At which pressure does the lattice parameter b of H5C7 (P2_1) reach 5.584 Å, within 0.020 Å? Calculations with optB88-vdW in SIESTA 5.4.2 are used to find it. The available settings are 0, 1.5, 3 and 6 GPa, and runs at any other setting are not possible.

The first run, at 0 GPa, gives 5.803 Å. Value too high. The correction follows from the fact that pressure usually shortens the lattice parameters, so 1.5 GPa is run next and gives 5.691 Å. The last two results, joined by a straight line, reach the target at about 2.9 GPa. At 3 GPa, the nearest available setting, the result is 5.583 Å. With 5.583 Å at 3 GPa, the target is met after three runs.